Which pressure gives Al4C3 (R-3m) a lattice parameter c of 24.4947 Å? We accept any result within 0.0400 Å. To find out, we run PBEsol calculations in VASP. Only the following settings can be chosen for a run: 0, 5, 10, 15 and 20 GPa.

Our starting point is 0 GPa. There the calculation gives 24.9864 Å.

The current value is too high. Here the physics helps, since pressure usually shortens the lattice parameters. The next setting is therefore 10 GPa. It gives 24.5141 Å.

This is within the tolerance. So the search stops here.